**Searching among crystals that contain tin for a prescribed longitudinal speed of sound**

Calculations with MACE-MPA-0 in MACE 0.3.16 are performed on one candidate at a time to find which of 13 crystals that contain tin has a longitudinal speed of sound of 7.5 km/s, within 0.1 km/s. The mean nearest-neighbour distance of each candidate, known from earlier calculations, is listed in the following table.

```json
[
  {"candidate": "ZnSnO3 (R32)", "mean nearest-neighbour distance (Å)": 2.0543},
  {"candidate": "SiGe5Sn4 (Imm2)", "mean nearest-neighbour distance (Å)": 2.5694},
  {"candidate": "Li2SnN2 (P-3m1)", "mean nearest-neighbour distance (Å)": 2.1244},
  {"candidate": "Ni3Ag3Sn2 (P-6m2)", "mean nearest-neighbour distance (Å)": 2.7681},
  {"candidate": "Sr2NbSnO6 (P4/mmm)", "mean nearest-neighbour distance (Å)": 2.2169},
  {"candidate": "Ni3AuSn2 (P-3m1)", "mean nearest-neighbour distance (Å)": 2.6245},
  {"candidate": "Os4GeSn3 (R3)", "mean nearest-neighbour distance (Å)": 2.5385},
  {"candidate": "Fe3Ni3Sn2 (P-6m2)", "mean nearest-neighbour distance (Å)": 2.5383},
  {"candidate": "ZrSnTe (P4/nmm)", "mean nearest-neighbour distance (Å)": 3.0062},
  {"candidate": "SiGe2SnO8 (Pmmm)", "mean nearest-neighbour distance (Å)": 1.8868},
  {"candidate": "SrSn2PbO6 (Pmm2)", "mean nearest-neighbour distance (Å)": 2.1723},
  {"candidate": "Si2Ge4Sn3C (Cm)", "mean nearest-neighbour distance (Å)": 2.3593},
  {"candidate": "Ge3Sn4Pb3 (Imm2)", "mean nearest-neighbour distance (Å)": 2.7468}
]
```

The choice of candidates was guided by earlier results for crystals that contain tin, according to which those with a larger mean nearest-neighbour distance mostly show a lower longitudinal speed of sound.

A value of 4.8 km/s is found for the first candidate, Fe3Ni3Sn2. The value is too low, and SiGe2SnO8, having a smaller mean nearest-neighbour distance of 1.8868 Å, is therefore examined. It gives 8.0 km/s. Linear estimation based on the previous two results points to a mean nearest-neighbour distance of about 1.9886 Å. Accordingly, ZnSnO3, with 2.0543 Å, is calculated next, giving 5.9 km/s. After three runs, the search was concluded without a match. A mean nearest-neighbour distance between 1.8868 Å and 2.0543 Å is indicated for the sought crystal by the guiding rule and the data collected, but no untried candidate lies within that range. The nearest result was that of SiGe2SnO8, 8.0 km/s.